Among 15 crystals of three elements, a crystal with a mean nearest-neighbour distance of 1.91 Å within 0.03 Å is sought. The mean nearest-neighbour distance is calculated for one candidate at a time, with AM05 in SIESTA.

The mean atomic mass is already known for each candidate and is listed below.

| candidate | structure | mean atomic mass (u) |
|---|---|---|
| TiMoN2 | P-6m2 | 43.0 |
| CuInS2 | I-42d | 60.6 |
| LiAlGe | half-Heusler | 35.5 |
| Hg4TeO7 | F-43m | 86.8 |
| CuScO2 | P6_3/mmc | 35.1 |
| CaCdAu2 | Heusler | 136.6 |
| CuSbSe2 | P3m1 | 85.8 |
| Ti2SnO6 | C222 | 34.5 |
| GaAgTe2 | I-42d | 108.2 |
| HfSn3F10 | Pmmm | 51.8 |
| SiGe5Sn2 | Pm | 78.6 |
| AlGa5N6 | P3m1 | 38.3 |
| BaTiO3 | P4mm | 46.6 |
| WMoN2 | P3m1 | 77.0 |
| Sc2InN3 | I-4m2 | 41.1 |

Among crystals of three elements, a higher mean atomic mass has mostly gone with a larger mean nearest-neighbour distance in earlier results. The choice of candidate is guided by this.

A value of 1.82 Å is calculated for the first candidate, Ti2SnO6. As the last value lies below the target, TiMoN2, with a higher mean atomic mass of 43.0 u, follows. It yields 2.13 Å. A linear estimate from the last two results places the target at a mean atomic mass near 37.0 u. The closest remaining candidate is AlGa5N6, at 38.3 u, which yields 1.94 Å. This crystal is therefore the one sought, and the search ends after three runs.